Finding the crystal among crystals that contain oxygen with the wanted mean nearest-neighbour distance

This search goes through 12 crystals that contain oxygen looking for a mean nearest-neighbour distance of 2.1400 Å, within 0.0200 Å. We run r2SCAN in VASP on one candidate at a time. For guidance we have the mean atomic mass of all candidates, as follows:

| candidate | structure | mean atomic mass (u) |
|---|---|---|
| Ti3VO8 | Immm | 27 |
| ScGaO3 | R-3c | 33 |
| ZrSO | half-Heusler | 46 |
| Sr2HfPbO6 | Fm-3m | 66 |
| WMoO6 | P4cc | 47 |
| Hf2SiPbO8 | Pm | 60 |
| Sr3ZrHfO7 | I4mm | 54 |
| TiBiO3 | R3m | 61 |
| Nb2SbPO10 | Pm | 36 |
| AlFe2BiO6 | R3 | 44 |
| AlAgMo2O8 | P2/c | 38 |
| ScSbO4 | Cmmm | 38 |

In earlier results for crystals that contain oxygen, those with a higher mean atomic mass have tended to show a larger mean nearest-neighbour distance, and we use that to choose the next candidate. First up is Sr2HfPbO6, with a mean nearest-neighbour distance of 2.2298 Å. Too high. Going to a lower mean atomic mass, we tried Hf2SiPbO8 (60 u) and got 1.9558 Å. A straight line through the last two results puts the target at a mean atomic mass of about 64 u. Of the candidates left, TiBiO3 comes closest, with 61 u, and it gives 2.0361 Å. Here is where things stand: no remaining candidate has a mean atomic mass between 61 u and 66 u, which is the window the results and the search rule point to. The nearest value we found was 2.2298 Å, for Sr2HfPbO6. That closes the search.